### Determination of the pressure at which Cu2HgSiS4 (I-42m) attains a target band gap

It was to be determined at which pressure the band gap of Cu2HgSiS4 (I-42m) comes to 1.000 eV within 0.020 eV. Calculations were performed with GPAW 26.7.0 at the r2SCAN+D3(BJ) level. The geometries used were obtained from a preceding relaxation with HSE06. The accessible settings are restricted to 0, 2, 4, 6 and 8 GPa, and no runs are possible at any other value.

The starting point was 0 GPa, for which 0.758 eV was found. A value below the target was obtained in the first run, which used a setting at one end of the range. The search is therefore continued on the one remaining side, with 2 GPa. The result is 0.848 eV. A linear estimate from the two most recent runs gives about 5.4 GPa. Since 6 GPa is the nearest available setting, it was used. The result was 0.995 eV. The target of 1.000 eV is thus met within the tolerance, and the search is ended after three runs.